The mean nearest-neighbour distance of AlB2N3 (I-4m2) as a function of biaxial strain in the (001) plane

The aim is to find the biaxial strain in the (001) plane that brings the mean nearest-neighbour distance of AlB2N3 (I-4m2) to 1.6545 Å, to within 0.0010 Å. Calculations use MACE-MPA-0+D3(BJ) in MACE 0.3.16. Only the settings -1.6, -0.8, 0, +0.8 and +1.6 % are available for runs.

At +1.6 %, the first result is 1.6567 Å. The value so far is too high. Since stretching a crystal usually moves its atoms apart, the next run uses 0 %, which gives 1.6453 Å. The results at 0 % and +1.6 % enclose the target, so +0.8 % comes next and yields 1.6510 Å. Closest to 1.6545 Å is +1.6 %, with 1.6567 Å, but it still lies outside the tolerance, as does its neighbour in the pair +0.8 % and +1.6 %. The target lies between their results. Drawing a straight line between them, it would be met at about +1.29 %.